Which of 12 crystals that contain boron has an effective hole mass of 0.614 mₑ, within 0.060 mₑ? The effective hole mass is calculated with PBE in SIESTA, one candidate at a time. For every candidate, earlier calculations provide the minimum direct gap, listed below.

| candidate | minimum direct gap (eV) |
|---|---|
| ScGaBN3 (P3m1) | 2.35 |
| AlBAs2 (P-4m2) | 0.87 |
| ZrCdB2O6 (R-3) | 4.25 |
| ScGa2B3N6 (P3m1) | 2.48 |
| Al3Ga2BP6 (P3m1) | 0.64 |
| ZrZnB2O6 (R-3) | 4.03 |
| GaBP2 (P-4m2) | 0.36 |
| B2PN (R3m) | 1.36 |
| YGaBN3 (P3m1) | 1.32 |
| CaPtB2O6 (R-3) | 2.35 |
| BaLiB3S6 (Cc) | 2.93 |
| ScB5N6 (P3m1) | 1.88 |

In earlier results for crystals that contain boron, a larger effective hole mass mostly came with a larger minimum direct gap, so the minimum direct gap serves as a guide. First up is ZrZnB2O6, which gives 1.341 mₑ. Too high, so the next pick has a smaller minimum direct gap. That is ScGa2B3N6, at 2.48 eV, and it comes out at 0.634 mₑ. That matches 0.614 mₑ closely enough, so this crystal is the one.